It is to be determined which of 8 crystals of four elements reaches a minimum direct gap of 0.96 eV, with a tolerance of 0.09 eV. The calculations are run one candidate at a time in GPAW 26.7.0, with LDA+U. All structures had been relaxed beforehand, with PBEsol. Already available for all candidates is the mean atomic mass, as listed below.

```json
[
  {"candidate": "ScInCu2O4 (P2/m)", "mean atomic mass (u)": 44},
  {"candidate": "Li2ZrWO6 (R3)", "mean atomic mass (u)": 38},
  {"candidate": "InCuSi2O6 (C2/c)", "mean atomic mass (u)": 33},
  {"candidate": "Cd4SiSnO8 (I-4)", "mean atomic mass (u)": 52},
  {"candidate": "GaInCu2O4 (P2/m)", "mean atomic mass (u)": 47},
  {"candidate": "Ba2AuClO2 (R-3m)", "mean atomic mass (u)": 90},
  {"candidate": "AlInCu2O4 (P2/m)", "mean atomic mass (u)": 42},
  {"candidate": "Li3Al2GaO6 (C2/m)", "mean atomic mass (u)": 20}
]
```

Among crystals of four elements, a higher mean atomic mass has mostly been found together with a smaller minimum direct gap in earlier results. The choice of the next candidate was guided by this.

Li2ZrWO6 is calculated first, and its minimum direct gap comes out as 3.16 eV.

The result is above the target. Cd4SiSnO8, whose mean atomic mass is higher (52 u), is calculated next, and 0.91 eV is obtained.

The target of 0.96 eV is met within the tolerance, so this crystal is the one that was looked for.